We screen 9 crystals that contain lead for an effective hole mass of 1.212 mₑ, allowing 0.030 mₑ, with sequential PBE calculations in the unnamed plane-wave code. We list the band gap of all candidates, taken from earlier calculations, in the table below.

```
candidate      structure  band gap (eV)
Zn3Pb3TeSe3S2       P31m           0.93
Ge2Pb2TeSe3           Cm           0.37
TaAlPb2O6          Fm-3m           2.74
Cd4Pb2TeS5          P3m1           0.90
SrLa4PbO8           Amm2           3.01
PbTiO3              I4/m           2.42
HgPbS2             P-4m2           0.53
HgSnPb4Se6         P-3m1           0.32
HfSnPb2O6           P4mm           2.46
```

Among crystals that contain lead, earlier results indicate that the band gap and the effective hole mass mostly rise together, with a larger band gap pointing to a larger effective hole mass. This guides the search. The search begins with SrLa4PbO8, which yields 2.754 mₑ. The value exceeds the target. We therefore choose Cd4Pb2TeS5, whose band gap is smaller at 0.90 eV, and obtain 1.183 mₑ. This crystal fulfils the criterion, which concludes the search.